We searched among 10 crystals of three elements for one with a Young's modulus of 41 GPa, within 9 GPa, calculating the Young's modulus of one candidate at a time with PET-MAD-S 1.6 in UPET 0.3.1. The table below lists the volume per atom of each candidate, taken from earlier calculations.

| candidate | volume per atom (Å³) |
|---|---|
| YSc2As3 (P4/mmm) | 22.05 |
| CdSiAs2 (P3m1) | 24.91 |
| In4P3N (R3m) | 22.97 |
| ZnSn2Te3 (P-3m1) | 29.11 |
| Hf3MoN4 (Cmmm) | 11.23 |
| VRuGe (P-6m2) | 13.95 |
| Tl2BrCl (P4/mmm) | 30.23 |
| Li2ZnAl (Heusler) | 14.67 |
| In2CuAg5 (Pmm2) | 17.58 |
| HfW3N4 (C2/m) | 10.48 |

The choice was guided by earlier results for crystals of three elements: among them, a larger volume per atom mostly came with a lower Young's modulus.

Starting with CdSiAs2, we found a Young's modulus of 60 GPa.

Being too high, the result led to the choice of ZnSn2Te3, a crystal with a larger volume per atom of 29.11 Å³, which yielded 42 GPa.

This crystal met the target within the tolerance, and the search ended after two runs.